### Matching a target band gap among crystals of space group P1

Which of 12 crystals of space group P1 has a band gap of 1.3 eV, within 0.1 eV? The band gap is calculated with rev-vdW-DF2 in VASP 6.6.1, one candidate at a time.

Here is the mean nearest-neighbour distance for each candidate, taken from earlier calculations.

\begin{tabular}{lr}
\hline
candidate & mean nearest-neighbour distance (Å) \\
\hline
SnPb2O4 & 2.1315 \\
GeSnS2 & 2.5135 \\
Bi3Sb3Te3Se4S2 & 2.8296 \\
Sn4SeS3 & 2.6526 \\
SiSbTe2S & 2.4525 \\
Ge5Sn3Se8 & 2.6202 \\
HfW2MoSe8 & 2.5597 \\
P8Se11O & 2.2266 \\
TaNbS4 & 2.4661 \\
GeSn3Se4S4 & 2.4131 \\
Re2Cl5O4 & 1.9723 \\
H2SeO3 & 1.2273 \\
\hline
\end{tabular}

The choice is guided by a trend seen earlier for crystals of space group P1: those with a larger mean nearest-neighbour distance tend to have a smaller band gap.

The search opens with TaNbS4, and the result is 0.0 eV. Too low, so the next pick has a smaller mean nearest-neighbour distance. That is Re2Cl5O4, at 1.9723 Å, and it comes out at 0.5 eV. Since the value falls short, we turn to H2SeO3, with a smaller mean nearest-neighbour distance of 1.2273 Å. The result is 4.2 eV. The search ends without a match. Based on the results so far and the rule guiding the search, the wanted crystal should have a mean nearest-neighbour distance between 1.2273 Å and 1.9723 Å, but none of the untried candidates falls in that range. The closest result was Re2Cl5O4's, at 0.5 eV. This took three runs in total.